Using CP2K with rev-vdW-DF2, we calculate the density of 13 crystals of space group R3m that contain nitrogen one at a time until one comes within 0.30 g/cm³ of 5.93 g/cm³.

Below we list the mean atomic mass, which is already available for all candidates.

| candidate | mean atomic mass (u) |
|---|---|
| Hf2GeN4 | 69.4 |
| GaAlN2 | 31.2 |
| InBN2 | 38.4 |
| AuCSN | 63.8 |
| AgCSN | 41.5 |
| ScInN2 | 46.9 |
| GeSn2N4 | 52.3 |
| Si2GeN4 | 26.4 |
| B2PN | 16.7 |
| CuCSN | 30.4 |
| ZrHfCN | 73.9 |
| ZnSnN2 | 53.0 |
| Al3InSb3N | 71.9 |

Among crystals of space group R3m that contain nitrogen, earlier results indicate that the mean atomic mass and the density tend to rise together. This is used to guide the choice.

Our first calculation, for CuCSN, yields 2.94 g/cm³. Since the result is below the target, the next candidate should have a higher mean atomic mass. We pick ZnSnN2 (53.0 u), which gives 6.19 g/cm³. This is the crystal we were looking for, so the search stops here.